The question here is at which biaxial strain in the (0001) plane the density of SiC (P6_3mc) reaches 3.048 g/cm³, within 0.006 g/cm³. We answer it with PET-OMat-S calculations in UPET. The available settings for this search are 0, +0.75, +1.5 and +2.25 %, so the answer has to be taken from these alone.

The initial setting is 0 %, and it gives 3.173 g/cm³. With the value too high, the choice of the next setting follows from the fact that stretching a crystal usually lowers its density. Accordingly, +1.5 % is tried next, and it yields 3.088 g/cm³.

From a straight line through the latest two values, the target falls at roughly +2.21 %. Running the nearest setting, +2.25 %, gives 3.046 g/cm³. This is within the tolerance, and the search ends with three runs in total.